The task is to find a crystal among 9 crystals of space group Pm-3m whose mean nearest-neighbour distance is 2.34 Å. A deviation of 0.03 Å is allowed. We calculate one candidate after another with TPSS in VASP. We already have the mean atomic mass of each candidate. The table shows these values.

| candidate | mean atomic mass (u) |
|---|---|
| Ti3AlB | 36 |
| TaNb3C4 | 63 |
| Ba3GaO | 100 |
| V4CN3 | 32 |
| Zr4CN3 | 52 |
| In4CN3 | 64 |
| Ca3GaO | 41 |
| Sn3PbSe4 | 110 |
| Sr3GaO | 70 |

Earlier data on crystals of space group Pm-3m help here. In these, the mean nearest-neighbour distance is mostly larger where the mean atomic mass is higher. This tells us which candidate to try.

First comes TaNb3C4. The calculated mean nearest-neighbour distance is 2.25 Å.

The last result is too low. We therefore try Sr3GaO, whose mean atomic mass of 70 u is higher. This gives 2.78 Å.

The last two results give a linear estimate. The target should lie at a mean atomic mass of about 64 u. Among those left, In4CN3 is closest at 64 u. It yields 2.36 Å.

The target of 2.34 Å is met by In4CN3, with 2.36 Å. In total we made three runs.